**Finding the biaxial strain in the (0001) plane that gives PdTe2 (CdI2 type) the wanted density of states near the Fermi level**

At which biaxial strain in the (0001) plane does the density of states near the Fermi level of PdTe2 (CdI2 type) reach 2.159 states/eV per atom, within 0.090 states/eV per atom? Calculations with PBE+SOC in GPAW 26.7.0 are used to find out. Relaxation of the structures was done separately, with PBEsol, before the present calculations. The accessible settings are limited to 0, +1, +2 and +3 %.

Run one is made at 0 % and gives 0.499 states/eV per atom.

A value too low at the extreme setting leaves settings on one side only. Of these, +2 % comes next. Its result is 0.504 states/eV per atom.

The target has not yet been reached in this direction, so +3 %, further along, is tried next and gives 2.219 states/eV per atom.

With 2.219 states/eV per atom at +3 %, the requirement is satisfied. In total, three runs were made.